**The strain normal to the plane of InFe2AgTe4 (I-42m) as a function of biaxial strain in the (001) plane**

At which biaxial strain in the (001) plane does InFe2AgTe4 (I-42m) reach a strain normal to the plane of 2.3 %, within 0.2 %? We answer this with PBEsol calculations in VASP. We can run at -1.5, -0.75, +0.75 and +1.5 % only.

We start at -0.75 % and obtain 1.2 %. It is known that a crystal that is stretched in a plane usually gets thinner across it. As the current value is too low, the search moves to -1.5 % and obtains 2.3 %. That is close enough to the target of 2.3 %, and the search stops here.